Sc4AlN5 (I4/mmm): finding the pressure that gives a chosen lattice parameter a

We seek the pressure at which the lattice parameter a of Sc4AlN5 (I4/mmm) comes to 3.118 Å, within 0.002 Å. Each run is a calculation with PBE in the unnamed code. The settings open to calculation are 0, 2.5, 5, 7.5 and 10 GPa.

At 0 GPa, the calculation yields 3.154 Å. The value so far is too high. It is known that pressure usually shortens the lattice parameters. The next setting is therefore 2.5 GPa, on the side this points to. It gives 3.141 Å. A straight line through the last two runs reaches the target at about 6.9 GPa. The nearest available setting is 7.5 GPa, and it gives 3.117 Å. This value is close enough to the target of 3.118 Å. No further run is needed.